This section determines the strain along [11-20] under uniaxial stress at which the density of HfSiC2 (P6_3mc) reaches 7.43 g/cm³, within 0.01 g/cm³, using PBEsol calculations in Quantum ESPRESSO 7.5. Calculations are available only at the settings -3, -1.5, 0, +1.5 and +3 %.

Starting at 0 %, the calculation returns 7.38 g/cm³. The value obtained so far is too low. Since stretching a crystal usually lowers its density, the next run uses -1.5 %, which gives 7.43 g/cm³. With 7.43 g/cm³ at -1.5 %, the target of 7.43 g/cm³ is reached after two runs.